Which of 16 crystals that contain bismuth reaches a band gap of 2.285 eV, within 0.100 eV, is settled by calculation. With TPSS in VASP 6.6.1, the candidates are treated one at a time. Before these calculations were made, the structures were relaxed with PBEsol, a different method.

Before any calculation, we have the mean atomic mass of each candidate, as listed below.

```
candidate	mean atomic mass (u)
LaAl2BiO6 (P-3m1)	50
TiRuBi2O6 (C2/m)	66
LaAl2BiO6 (I-42m)	50
Bi4BrNO4 (C2/m)	99
FePb2BiO6 (Fm-3m)	78
BaSrNbBiO6 (I-4)	62
Ge2Bi2Te3Se2 (Cm)	123
ScBiO3 (R3c)	60
DyPtBi (half-Heusler)	189
Lu2AlBiO6 (I4/m)	68
PbBiClO2 (Cmcm)	97
Bi4INO4 (C2/m)	104
BaLaBiCl8 (C2)	70
Ag5BiS4 (Cmc2_1)	88
Bi4NClO4 (C2/m)	95
Bi3As5 (R3m)	125
```

In earlier results for crystals that contain bismuth, the crystals whose mean atomic mass is higher mostly have a band gap that is smaller. This trend guides the choice.

Starting with Ag5BiS4, we find a band gap of 0.575 eV.

This is too low, so the next candidate should have a lower mean atomic mass: LaAl2BiO6 (P-3m1), with a mean atomic mass of 50 u. It gives 2.222 eV.

This crystal satisfies the search, which ends here after two runs.